The aim is to find the biaxial strain in the (111) plane at which CdTe (zinc blende) has a density of 5.58 g/cm³ to within 0.01 g/cm³. Each run is an r2SCAN calculation in VASP 6.6.1. Runs are restricted to -2, -1, 0, +1 and +2 %, with no intermediate settings possible.

The first run, at -1 %, gives 5.72 g/cm³.

Because stretching a crystal usually lowers its density, a value that is too high points to 0 % as the next setting. That run gives 5.65 g/cm³.

By a linear estimate, the target lies at about +1.0 %. The next run uses +1 %, the nearest available, and gives 5.59 g/cm³.

This is within the tolerance, so the search ends after three runs.